Among 12 films that contain oxygen, which one reaches an ionisation energy of 7.13 eV within 0.10 eV? The ionisation energy is calculated for a single candidate at a time, using vdW-DF-cx in SIESTA. The crystal structures had been relaxed with PBEsol before these calculations. For each candidate, the band gap is available from previous calculations and is listed below.

| candidate | crystal structure | film | band gap (eV) |
|---|---|---|---|
| Y2SO2(11-20) | P-3m1 | 3.8 Å | 2.7 |
| HfSiO4(110) | F-43m | 11.6 Å | 0.9 |
| HfO2(001) | Pbca | 15.1 Å | 3.3 |
| Al4GeO8(001) | C2/m | 15.1 Å | 1.9 |
| CdSnO3(0001) | R-3 | 20.0 Å | 1.3 |
| NbAlO4(100) | C2/m | 5.8 Å | 3.6 |
| HfTiO4(010) | P2_12_12 | 5.1 Å | 3.0 |
| In2Ag3BiO6(010) | C2/m | 15.3 Å | 1.6 |
| La2Si3N4O3(100) | P-42_1m | 7.8 Å | 1.7 |
| MgTaNbO6(100) | P-42_1m | 4.7 Å | 3.0 |
| NbNO(010) | P2_1/c | 7.5 Å | 1.0 |
| InAgO2(11-20) | R-3m | 9.9 Å | 0.5 |

Within films that contain oxygen, earlier results show the band gaps and ionisation energies mostly rising together, with a larger band gap usually meaning a higher ionisation energy. This is what guides our choice. We start with Y2SO2(11-20), which gives 4.77 eV. Since this falls short, the next candidate should have a larger band gap. We take NbAlO4(100), with 3.6 eV, and get 7.52 eV. The straight line through the last two results meets the target at a band gap of about 3.5 eV, so HfO2(001), with 3.3 eV, comes next. It gives 7.13 eV. Its value matches the target of 7.13 eV within the tolerance, so this is the crystal the search was meant to find.